A search of crystals of space group P-62m by elastic constant C44

Which of 10 crystals of space group P-62m has an elastic constant C44 of 33.02 GPa, within 4.00 GPa? To find out, I calculated the elastic constant C44 for one candidate at a time. I used PET-OMat-S in UPET.

We begin with known values. The following table gives the mean nearest-neighbour distance of each candidate from earlier calculations.

```
candidate    mean nearest-neighbour distance (Å)
Mg10ZnPb                                    3.11
Ti3Nb3SiGe2                                 2.61
MnPdSi                                      2.42
Ba2NaLiBi2                                  3.36
Li6CoBi2                                    2.80
CrFeCo2P2                                   2.23
Zr12MnNiTe4                                 2.82
NiIrSi                                      2.32
CrNiSb                                      2.60
Ta6NiGe2                                    2.62
```

Among crystals of space group P-62m, a larger mean nearest-neighbour distance mostly goes with a lower elastic constant C44. This is known from earlier results. It helps us choose the next candidate. First, CrNiSb is calculated. The result is 27.64 GPa. Since the value is too low, the search moves to a smaller mean nearest-neighbour distance. The next candidate is NiIrSi, with 2.32 Å. It gives 109.58 GPa. The last result is above the target. So I looked for a larger mean nearest-neighbour distance. MnPdSi has a mean nearest-neighbour distance of 2.42 Å and gives 76.56 GPa. After three runs, no matching crystal was found. The search rule and the earlier results set the expected mean nearest-neighbour distance between 2.42 Å and 2.60 Å. However, no untried candidate has a mean nearest-neighbour distance in this interval. The nearest result belongs to CrNiSb, with a value of 27.64 GPa.